**Identifying one of the films with (11-20) faces that contain sulfur with a specified electron affinity**

Target for this search: an electron affinity of 4.384 eV, within 0.060 eV, among 13 films with (11-20) faces that contain sulfur. The candidates are calculated one by one with PBEsol in GPAW 26.7.0.

The candidates and their band gap, as obtained in earlier calculations, are as follows.

```
candidate        crystal structure                    film  band gap (eV)
CdSiCS(11-20)                 P3m1                   8.3 Å           0.63
NaBiSeS(11-20)                 R3m                   8.2 Å           1.63
In2CS(11-20)                   R3m                   7.6 Å           0.59
InCuSeS(11-20)                P3m1                   6.0 Å           0.55
GeSnSeS(11-20)                 R3m                   4.0 Å           1.07
HgS(11-20)                wurtzite                   8.3 Å           0.97
ZnHgSeS(11-20)                P3m1                   6.0 Å           1.62
TlBiS2(11-20)                 R-3m                   8.2 Å           1.35
CsLiS(11-20)              P6_3/mmc                   8.5 Å           2.13
MgCdTeS(11-20)                   –  8 Å, Te at the surface           1.34
YNbSN2(11-20)                P-6m2                   3.6 Å           1.37
MgZnHgS3(11-20)               P3m1                   6.0 Å           1.98
LiGaS2(11-20)                    –   8 Å, S at the surface           2.04
```

Previous results for films with (11-20) faces that contain sulfur point to an opposing tendency, namely that a larger band gap mostly accompanies a smaller electron affinity. This informs the choice.

First, CdSiCS(11-20) was calculated, giving 4.052 eV. Too low. Following the rule of thumb, InCuSeS(11-20) was chosen next for its smaller band gap of 0.55 eV, and it gave 4.555 eV. The value lies above the target. The next calculation was for In2CS(11-20), which has a larger band gap (0.59 eV), and the result was 4.391 eV. The target is reached with In2CS(11-20), at 4.391 eV, after three runs.